This memo describes a search for the share of P replaced by As at which Ga2In4Sb3P3 (C2) has a longitudinal speed of sound of 3.891 km/s, with a tolerance of 0.020 km/s. The calculations use PET-MAD-S 1.6 in UPET. Only the following settings can be evaluated: 0, 33.3, 66.7 and 100 %.

A first calculation at 0 % yields 4.221 km/s. With the first run at the limit of the range giving too high a value, the remaining settings all lie on one side of it. Of these, 33.3 % is taken next. The result is 4.111 km/s. The linear estimate based on the last two runs is approximately 100 %. The closest setting that can be used is 100 %, and it yields 3.902 km/s. This is within the tolerance of the target, and the search ends.